## Finding the strain along [0001] under uniaxial stress that gives MgAlInO4 (R3m) the right mean nearest-neighbour distance

Calculations with SevenNet-l3i5 in SevenNet are used to track down the strain along [0001] under uniaxial stress at which the mean nearest-neighbour distance of MgAlInO4 (R3m) comes to 1.969 Å, allowing a margin of 0.002 Å. Because runs can only be performed at -2.4, -1.2, 0, +1.2 and +2.4 %, the question comes down to choosing among these settings.

A first calculation at 0 % yields 1.960 Å.

So far the result is too low. Physics offers a guide here: stretching a crystal usually moves its atoms apart. Following that hint, the next run uses +2.4 % and yields 1.976 Å.

Fitting a straight line to the last two points puts the target near +1.4 %. At +1.2 %, the nearest setting available, the result is 1.968 Å.

This result is close enough to the target of 1.969 Å, and the search stops.